Among 14 crystals of space group Cm, the search looks for a minimum direct gap of 1.822 eV, within 0.090 eV. Each candidate is calculated in turn with PBEsol in FLEUR MaX-R8.1. Structures were relaxed beforehand with r2SCAN.

Each candidate's mean atomic mass is known beforehand, as listed below.

| candidate | mean atomic mass (u) |
|---|---|
| NaLiY2Te4 | 89.77 |
| Al3InN4 | 31.47 |
| In4AsP3 | 78.39 |
| GaGe2SbTe5 | 108.30 |
| HfTi3O8 | 37.51 |
| BaSrSb2O6 | 56.45 |
| SiC | 20.05 |
| ScAlIn2N4 | 44.70 |
| MgZn2CdTe4 | 97.23 |
| GaAl3N4 | 25.84 |
| YScAl2N4 | 30.48 |
| ZnCd3Te4 | 114.13 |
| K2TaNbO6 | 44.80 |
| Y3Sc2In3N8 | 50.82 |

Earlier results for crystals of space group Cm show that those with a higher mean atomic mass mostly have a smaller minimum direct gap. This guides the choice here.

NaLiY2Te4 is run first and yields 1.005 eV.

To bring the value up, BaSrSb2O6 follows, whose mean atomic mass of 56.45 u is lower. Result: 1.779 eV.

With this result the search is complete: this crystal meets 1.822 eV.